## Pressure needed for a chosen lattice parameter a in BaSrZr2O6 (P4/mmm)

Goal: find the pressure that gives BaSrZr2O6 (P4/mmm) a lattice parameter a of 4.121 Å, to within 0.003 Å. Each run is a rigid-ion Morse calculation in LAMMPS. The available settings are 0, 2, 4, 6 and 8 GPa. No other settings can be run.

At 0 GPa, the first run gives 4.177 Å. The value so far is too high. Since pressure usually shortens the lattice parameters, the next setting is 2 GPa. It gives 4.162 Å. The linear estimate is about 7.5 GPa. We use 8 GPa, the nearest setting, and obtain 4.122 Å. This lies within the tolerance of the target. The search took three runs.